The goal is a volume per atom of 11.336 Å³ for Co5NiRu (Cm), give or take 0.010 Å³. The question is what strain along [010] under uniaxial stress gets there. We use PET-OMat-S calculations in UPET to find out. Runs were possible at a fixed set of settings only. These were -2.4, -1.2, 0, +1.2 and +2.4 %.

We start at 0 %. The result is 11.313 Å³. The search tries +2.4 % next and gets 11.431 Å³. The reason for this choice is simple. The value was too low, and stretching a crystal usually gives it more volume. The target lies between the results at 0 % and +2.4 %. So we try +1.2 %, which lies in between. It gives 11.374 Å³. Between 0 % and +1.2 % there are no other settings to try. Their results fall on either side of 11.336 Å³, but neither is close enough. The nearer one is 0 %, which gives 11.313 Å³. A straight line between the two results crosses the target at about +0.5 %.